The task is to set the pressure so that the effective electron mass of Na3LiZn2S4 (Imm2) is 0.220 mₑ, give or take 0.004 mₑ. We use LDA calculations in SIESTA. Only the following settings are possible for the runs: 0, 5, 10 and 20 GPa.

The first result, at 20 GPa, is 0.305 mₑ. The search started at one end of the range, and the result was too high. That leaves only the settings on one side. I chose 5 GPa for the next run. The result was 0.241 mₑ. From the last two runs, a straight line puts the target near 0.1 GPa. We use 0 GPa, which is nearest. This gives 0.220 mₑ. This is within the tolerance, and the search is finished.